This part asks at which biaxial strain in the (100) plane the volume per atom of Na4Au2SbAs (Amm2) comes to 24.084 Å³, with a tolerance of 0.050 Å³. To answer this, calculations were run with PET-OMAD-S in UPET. Only a fixed set of settings is available for the runs, namely -1.5, -0.75, 0, +0.75 and +1.5 %.

Starting at 0 %, the calculated value is 23.634 Å³.

Because stretching a crystal usually gives it more volume, and the value at this point is too low, it makes sense to move to +1.5 %. This run gave 24.095 Å³.

This result is close enough to the target of 24.084 Å³, and the search stops after two runs.